For PtS (P4_2/mmc), the aim is an in-plane stress of -3.0 GPa, within 0.3 GPa, and the quantity to be varied is the biaxial strain in the (001) plane. The calculations were carried out at the PBEsol level in VASP. Calculations are, however, available only at -2, -1, +1 and +2 %, so the answer must be drawn from these settings alone.

The first run, at -1 %, gives -1.6 GPa.
-2 % is the setting taken next. The reasoning is straightforward: the value is at present too high, and more stretching needs more tensile stress. At -2 % the calculation gives -3.2 GPa.
With the target met to within the tolerance, nothing further is required.